The task is to find, among 11 crystals of the Cu3Au type that contain palladium, a crystal whose entropy at 298 K is 37.5 J/(K·mol of atoms) within 0.3 J/(K·mol of atoms). Each candidate is calculated in turn with PET-OMAD-S, using UPET.

Previous calculations supply the mean nearest-neighbour distance for all candidates. They are collected in the following table.

```
candidate,mean nearest-neighbour distance (Å)
TiPd3,2.734
Au3Pd,2.844
YPd3,2.868
PdIr3,2.713
InPd3,2.807
LuPd3,2.845
Pd3Ir,2.725
AuPd3,2.776
AgPd3,2.768
ScPd3,2.790
CuPd3,2.693
```

Guide for the search: in earlier results for crystals of the Cu3Au type that contain palladium, a larger mean nearest-neighbour distance mostly came with a higher entropy at 298 K.

For the first candidate, YPd3, the result is 38.2 J/(K·mol of atoms).

Above the target: the next choice is LuPd3, with a smaller mean nearest-neighbour distance of 2.845 Å, giving 41.0 J/(K·mol of atoms).

Against the rule of thumb, LuPd3 moved the value away from the target. The mean nearest-neighbour distance alone does not decide the outcome. Since the value is too high, a candidate with a smaller mean nearest-neighbour distance is chosen next. This is AuPd3, whose mean nearest-neighbour distance is 2.776 Å, and its result is 37.4 J/(K·mol of atoms).

Its value matches the target of 37.5 J/(K·mol of atoms) within the tolerance, so this is the crystal we were looking for.